We look for the biaxial strain in the (0001) plane that brings the density of states near the Fermi level of Re (hcp) to 0.76 states/eV per atom (tolerance 0.01 states/eV per atom), calculating with PBEsol in VASP 6.6.1. Runs are restricted to -0.75, 0, +0.75 and +1.5 %, and no other settings can be requested.

Starting at 0 %, the result is 0.78 states/eV per atom.

The value is too high. With a single point the direction is unclear, so we try -0.75 %, which gives 0.75 states/eV per atom.

That is close enough to the target of 0.76 states/eV per atom, and no further runs are needed.

An interpolation between the runs puts the exact value of 0.76 states/eV per atom at about -0.500 %.